# Screening crystals that contain yttrium for a target effective electron mass

We searched among 10 crystals that contain yttrium for one with an effective electron mass of 1.46 mₑ, within 0.02 mₑ, calculating the effective electron mass with r2SCAN in VASP 6.6.1 for one candidate at a time. Values of the band gap for all candidates are available from earlier calculations and are listed below.

| candidate | structure | band gap (eV) |
|---|---|---|
| YScIn2N4 | C2/m | 2.34 |
| Y2ZrSiO7 | Cm | 5.20 |
| Y4S3O3 | P2/m | 1.18 |
| LaYGa2O6 | R32 | 4.56 |
| Cs2NaYCl6 | Fm-3m | 5.65 |
| YAgSe2 | P2_12_12_1 | 1.57 |
| YScGaN3 | P3m1 | 1.20 |
| YZrNO2 | Pmma | 1.31 |
| YAlO3 | Cm | 2.82 |
| La2YAl3O9 | P4/mmm | 3.76 |

Since earlier results for crystals that contain yttrium show that a larger effective electron mass is mostly found where the band gap is larger, the search was directed accordingly.

For the first candidate, YScGaN3, we obtain an effective electron mass of 0.38 mₑ. The value falls short of the target, and we therefore selected Y2ZrSiO7, whose band gap of 5.20 eV is larger. Its calculation gives 0.51 mₑ. As the value lies below the target, the search continued with Cs2NaYCl6, which has a larger band gap of 5.65 eV and gives 1.45 mₑ. This crystal is therefore the one sought, and the search ended after three runs.